Using PBEsol in the unnamed code, we search for the pressure that gives PbTiO3 (cubic perovskite) a volume per atom of 11.44 Å³, within 0.08 Å³. Only the settings 0, 4, 8 and 16 GPa were available for the calculations.

Starting with 8 GPa, we get 11.59 Å³. The value so far is too high. Since pressure lowers the volume per atom, the next setting should lie on the side that corrects this, so we try 16 GPa, which gives 11.21 Å³. The results for 8 GPa and 16 GPa, two neighbouring settings, bracket the target of 11.44 Å³, but each lies outside the tolerance. The nearest is the one for 8 GPa, which gives 11.59 Å³. A straight line between the two results crosses the target at about 11.2 GPa.